Choice of biaxial strain in the (100) plane for a target mean nearest-neighbour distance of Ta2NbWMo2 (Cmm2)

Runs with SevenNet-l3i5 in SevenNet determine at which biaxial strain in the (100) plane the mean nearest-neighbour distance of Ta2NbWMo2 (Cmm2) comes to 2.778 Å, within 0.001 Å. The available settings are limited to -1, -0.5, 0, +0.5 and +1 %.

Starting at 0 %, the result is 2.771 Å. The result so far is too low. The search continues on the side indicated by the fact that stretching a crystal usually moves its atoms apart, with +0.5 % giving 2.774 Å.

The last two runs, joined by a straight line, point to about +1.17 %. The nearest setting, +1 %, gives 2.777 Å. This satisfies the target within tolerance, and the search ends.